Target: a density of 5.65 g/cm³ (tolerance 0.01 g/cm³) for ZnCdTeSe (R3m), to be reached by adjusting the biaxial strain in the (10-10) plane. Method PBE, code GPAW 26.7.0. The available settings are -3.6, -2.4, -1.2 and 0 %, and runs at any other setting are not possible.

At 0 %, the result is 5.42 g/cm³. Value too low. The correction follows from the fact that stretching a crystal usually lowers its density, so -2.4 % is run next and gives 5.58 g/cm³. A straight line through the last two runs reaches the target at about -3.5 %. The nearest available setting is -3.6 %, which gives 5.65 g/cm³. This matches the target within tolerance. Three runs in total.